Screening of films with (110) faces that contain oxygen for a given ionisation energy

From a set of 9 films with (110) faces that contain oxygen, a crystal with an ionisation energy of 9.50 eV, within 0.10 eV, is to be found. For this, PBE0@PBE calculations in GPAW 26.7.0 are carried out on one candidate after another. Structural relaxation had been performed separately, with r2SCAN, before the values reported here were computed. The following table gives, for each candidate, the band gap taken from earlier calculations.

```
candidate      crystal structure    film  band gap (eV)
HfSnO4(110)               I4_1md   7.3 Å          4.765
Li2SiO3(110)              Cmc2_1  14.0 Å          6.584
Ba2YTaO6(110)              Fm-3m   6.0 Å          4.322
SiO2(110)                  I-42d   7.1 Å          6.374
SiGeO4(110)               C222_1  14.9 Å          6.978
LaSO(110)                   Cmce  10.9 Å          3.633
ZnO(110)             zinc blende   8.0 Å          3.632
Ge2N2O(110)               Cmc2_1   4.9 Å          4.077
HfSiO4(110)             I4_1/amd   7.0 Å          6.863
```

For films with (110) faces that contain oxygen, the ionisation energy is mostly higher where the band gap is larger, according to earlier results. This relation informs the selection.

The search starts with Ba2YTaO6(110), for which the calculation gives 6.52 eV.

As the value is too low, a candidate with a larger band gap is selected, namely Li2SiO3(110), with 6.584 eV. Its result is 7.45 eV.

This is below the target, so a crystal with a larger band gap is taken next. The choice is SiGeO4(110), whose band gap is 6.978 eV, and it gives 9.98 eV.

A linear estimate through the last two points indicates a band gap of about 6.903 eV for the target. The remaining candidate nearest to this is HfSiO4(110), at 6.863 eV, which gives 9.51 eV.

The result matches the target of 9.50 eV within the tolerance, so this crystal is the one sought, found after four runs.